Which of 10 films that contain germanium reaches an electron affinity of 3.28 eV, within 0.06 eV? We compute candidates one by one using HSE06 in the unnamed plane-wave code.

Earlier calculations give the band gap for each candidate, listed in the table below.

```
candidate          crystal structure    film  band gap (eV)
CdGeN2(010)                   Pna2_1  13.7 Å           2.14
Ga2GeTe(110)                   I-42d  16.8 Å           1.12
In2GeTe(110)                   I-42d   4.5 Å           1.78
ZnGeO3(001)                     Pnma   7.5 Å           3.17
SrGeF6(110)                    Fm-3m  11.9 Å           7.06
Ag2GeTeS2(100)                  Imm2   6.2 Å           1.52
HfGeO4(101)                   I4_1/a   4.4 Å           5.21
K2Ge2Pb2O7(10-10)                P-3  10.0 Å           3.62
GeN2(001)                       Pa-3   7.0 Å           2.18
SrCoGe2O6(001)                  C2/c   5.3 Å           3.85
```

Earlier results for films that contain germanium show that those with a larger band gap mostly have a smaller electron affinity. This guides the choice of candidates.

Starting candidate Ga2GeTe(110). Result: 3.80 eV.

Too high. We pick GeN2(001) with a larger band gap of 2.18 eV and obtain 3.29 eV.

That matches 3.28 eV, and the search ends with this crystal after two runs.